The question here is at which biaxial strain in its plane the band gap of Bi5SbS9 (single layer) reaches 0.57 eV, within 0.01 eV. Calculations with PBEsol in VASP answer it. One thing to be aware of is that the setting cannot be varied freely. Runs are possible at 0, +1, +2 and +3 % and at no other values.

I started at 0 %, which gives 0.83 eV. Starting at an extreme setting has a useful consequence here: the value was too high, so every remaining candidate lies on the same side. The next run used +2 % and returned 0.64 eV.

From the last two runs, a linear estimate gives about +2.7 %. Taking the nearest available setting, +3 %, the result is 0.57 eV. This result is within the tolerance, which ends the search.

For reference, here is every run in the order it was done.

| strain (%) | band gap (eV) |
|---|---|
| 0 | 0.83 |
| 2 | 0.64 |
| 3 | 0.57 |